Calculations with UPET at the PET-OMAD-S level are used to find the share of C replaced by Si at which C (diamond) has a maximum zone-centre vibration frequency of 493.3 cm⁻¹ ± 30.0 cm⁻¹. Calculations are available only at 0, 25, 50, 87.5 and 100 %.

The search starts at 0 %, which gives 1272.5 cm⁻¹.

Result of the first run, at an extreme setting: too high. Settings on one side are therefore excluded, and 25 % is run next. It gives 1034.3 cm⁻¹.

A straight line through the last two runs reaches the target at about 82 %. The nearest available setting is 87.5 %, which gives 592.9 cm⁻¹.

The previous step was too small. Going further, to 100 %, gives 506.0 cm⁻¹.

That lies within the tolerance, so no further runs are made.

All runs, in chronological order:

| share replaced (%) | max. vibration at Γ (cm⁻¹) |
|---|---|
| 0 | 1272.5 |
| 25 | 1034.3 |
| 87.5 | 592.9 |
| 100 | 506.0 |